Screening of crystals that contain mercury by minimum direct gap

Candidates: 11 crystals that contain mercury. Wanted: a minimum direct gap of 3.57 eV, tolerance 0.07 eV. The minimum direct gap is computed candidate by candidate with HSE06@PBE in GPAW. Relaxation of the structures preceded these runs and used LDA.

Each candidate's mean atomic mass is known in advance:

```
candidate      structure  mean atomic mass (u)
Mg3Cd4HgS8            Pm                  61.2
Ga4Hg11P4Cl16       C2/m                  90.8
CdHgS2             P-4m2                  94.3
Cd2HgCl6            Immm                  70.9
Cd2HgSeS2             Cm                  94.8
Mg5HgTe6            P3m1                  90.6
Hg4ICl7               Pm                  98.1
ZnHgF4              Cmmm                  57.0
Mg2HgSeS2             Cm                  65.4
Mg3Cd4HgTe8           Pm                 109.0
Zn5HgTe6            P3m1                 107.8
```

For crystals that contain mercury, earlier results link mean atomic mass and minimum direct gap. A higher mean atomic mass mostly means a smaller minimum direct gap. The next candidate is chosen on that basis. Starting candidate: Mg5HgTe6, with 1.70 eV. That is too low. Next comes a crystal with a lower mean atomic mass: ZnHgF4, at 57.0 u. It gives 3.53 eV. This crystal fits. The search is complete after two runs.